Searching crystals that contain calcium for a target formation energy

Which of 10 crystals that contain calcium has a formation energy of -1.14 eV/atom, to within 0.09 eV/atom? Calculations with r2SCAN in GPAW, one candidate at a time, answer this. The table below lists the mean nearest-neighbour distance for each candidate, taken from earlier calculations.

```
candidate            mean nearest-neighbour distance (Å)
CaAu5 (F-43m)                                     2.9261
Ca4TeSe3 (Pm-3m)                                  3.0335
Ca4As2Se (P-6m2)                                  2.8033
CaHfAl2O6 (P4/mmm)                                1.9658
CaCuPt4 (Cmmm)                                    2.6796
CaH2 (rutile)                                     2.2368
CaCo2O4 (spinel)                                  1.9729
Ca3ZnO4 (Pm-3m)                                   2.3454
CaIn2 (cubic Laves)                               3.2253
CaAgGe (P-62m)                                    2.8494
```

Among crystals that contain calcium, a larger mean nearest-neighbour distance has mostly gone with a higher formation energy in earlier results. We use this to choose the next candidate.

The search begins with CaHfAl2O6, giving -3.16 eV/atom.

Since the value is too low, a crystal with a larger mean nearest-neighbour distance comes next. That is CaAgGe, at 2.8494 Å, and it yields -0.44 eV/atom.

From a straight line through the last two results, the mean nearest-neighbour distance we want is about 2.6220 Å. The nearest remaining candidate is CaCuPt4 (2.6796 Å), giving -0.53 eV/atom.

The result is too high. Choosing a smaller mean nearest-neighbour distance, we take Ca3ZnO4, whose mean nearest-neighbour distance is 2.3454 Å, and get -2.70 eV/atom.

We have stopped the search here. The closest value we found was -0.53 eV/atom, for CaCuPt4, whereas the results to date and the guiding rule put the mean nearest-neighbour distance of the wanted crystal between 2.3454 Å and 2.6796 Å. None of the candidates not yet tried lies within that window.